For TaNbN2 (P-3m1), the biaxial strain in the (11-20) plane is varied until the volume per atom reaches 10.695 Å³ within 0.010 Å³. Each run is an MS-B86bl calculation in VASP. The data set covers -0.75, 0, +0.75 and +1.5 % and no intermediate settings.

Starting at 0 % gives a value of 10.786 Å³.

The value so far is too high. Since stretching a crystal usually gives it more volume, the next run uses −0.75 %, which gives 10.695 Å³.

This is within the tolerance, so the search ends here.